# Finding the share of Si replaced by Nb that gives SiO2 (P4_12_12) a desired lattice parameter c

We next determine the share of Si replaced by Nb that gives SiO2 (P4_12_12) a lattice parameter c of 7.5110 Å, within 0.0500 Å, through a series of HSE06 calculations in the unnamed plane-wave code. Runs are available at 0, 6.25, 12.5 and 25 % and at no other settings.

Beginning at 25 %, we find 7.9922 Å.

Because the first run was already at a limit of the range and came out too high, the remaining choices all fall on one side. 12.5 % was next in line and produced 7.5131 Å.

The result falls within the tolerance, so this setting is the one we keep.